## The minimum direct gap of ZrSeS (P3m1) as a function of the number of layers

We look for the number of layers that brings the minimum direct gap of ZrSeS (P3m1) to 1.171 eV, with a tolerance of 0.004 eV. The calculations use PBE+D3(BJ) as implemented in GPAW 26.7.0. The calculations are limited to a fixed set of settings, namely 1, 2, 3 and 5 layers.

The first run, at 2 layers, gives 1.191 eV.

The result lies above the target. To learn which way to go, we add a run at 1 layer, which gives 1.235 eV.

We went the wrong way, so the next run goes to 5 layers instead. It gives 1.152 eV.

With the target bracketed by 2 layers and 5 layers, a run at 3 layers is the natural next step, and it gives 1.171 eV.

The result falls within the tolerance, which completes the search in four runs.